# Minimum direct gap of Ga2SeS (single layer) as a function of biaxial strain in its plane: locating a target value

This section determines, by PBE calculations in FLEUR, the biaxial strain in its plane that brings the minimum direct gap of Ga2SeS (single layer) to 1.769 eV with a tolerance of 0.030 eV. It should be borne in mind that the workflow permits runs at 0, +1, +2 and +3 % alone.

Run one is made at 0 % and gives 2.143 eV. Next is +2 %, which gives 1.752 eV. It was chosen because the first run, at an extreme of the range, gave a value above the target, so only one side of the range was left to search. That lies within tolerance of the target of 1.769 eV, and the search stops after two runs.